### A search of crystals that contain germanium for a chosen band gap

The question is which of 10 crystals that contain germanium has a band gap of 0.82 eV, within 0.06 eV. The band gap is calculated with r2SCAN in VASP, one candidate at a time. Before these calculations, each structure was relaxed with PBE.

For each candidate, the table gives the mean atomic mass, which is known in advance.

```
candidate            mean atomic mass (u)
Si14GeSn (Amm2)                     36.53
CdGe2SnO7 (C2)                      44.40
Si3Ge4Pb (Pm)                       72.75
Pd4Pt2SiGe2 (Pm)                   109.91
Ge2Pb2Te2SeS (Pmm2)                115.74
MgGeO2 (Pm)                         32.23
Li2AlGaGe2 (Ima2)                   42.64
Co2SiGe (P4/mmm)                    54.65
Zr2SiGe (Pmmm)                      70.79
SrGeN2 (P4/nmm)                     47.07
```

Among crystals that contain germanium, a higher mean atomic mass has generally gone together with a smaller band gap in earlier results, which helps to decide which candidate to try.

The calculation for Zr2SiGe, the first candidate, yields a band gap of 0.00 eV. That is too low, so a crystal with a lower mean atomic mass is chosen next: Li2AlGaGe2, whose mean atomic mass is 42.64 u. It gives 0.24 eV. The value is too low, which points to a lower mean atomic mass. The next choice, MgGeO2 at 32.23 u, yields 1.60 eV. Following a straight line through the last two results, the target should lie at a mean atomic mass of about 38.20 u. The nearest candidate still available is Si14GeSn, with 36.53 u, and it gives 0.62 eV. The search ends here without a match. Taken together, the results so far and the rule that guided the search place the mean atomic mass of the wanted crystal between 32.23 u and 36.53 u, yet none of the untried candidates falls in that range. The closest value found was that of Si14GeSn, at 0.62 eV.